Here the question is which crystal among 10 point defects in crystals that contain tantalum reaches a gap between filled and empty levels of 0.74 eV, within 0.03 eV. We calculate the gap between filled and empty levels candidate by candidate with r2SCAN in VASP 6.6.1. From earlier calculations we know the distance to the site's neighbours of each candidate, and these values are collected in the table that follows.

| candidate | crystal structure | defect | mean distance to neighbours (Å) |
|---|---|---|---|
| LuYTa2O8 | C2 | 12.5% F | 2.1226 |
| Ta3S5 | P1 | 10% Cl | 2.5444 |
| TaCu3S4 | P-43m | 12.5% As | 2.4468 |
| TaCuS3 | Pnma | Nb-doped, cell of 40 atoms | 2.5714 |
| TaNb2VO10 | Amm2 | 25% Ti | 1.8961 |
| ScTaSi2O8 | I-4m2 | Ge-doped, cell of 36 atoms | 1.7251 |
| LaTaO4 | P2_1/c | W-doped, cell of 24 atoms | 1.9822 |
| Ta2O5 | Cmmm | 10% H | 1.9164 |
| TaNb3Sb2As2 | Pmm2 | 16.7% W | 2.7397 |
| ScTaPb2O6 | Pmm2 | 8.33% Cl | 2.7372 |

Earlier results for point defects in crystals that contain tantalum show that those with a larger distance to the site's neighbours mostly have a smaller gap between filled and empty levels, and we use this to guide the choice of candidates.

1. The calculation for TaNb3Sb2As2 with 16.7% W, our first candidate, yields 0.00 eV.
2. That falls short of the target, so we move to Ta3S5 with 10% Cl, which has a smaller distance to the site's neighbours of 2.5444 Å. The calculation gives 0.00 eV.
3. Because the value is below the target, we look for a smaller distance to the site's neighbours and take LuYTa2O8 with 12.5% F (2.1226 Å). Its result is 0.73 eV.

That makes this crystal the one sought, and no further candidates need to be checked.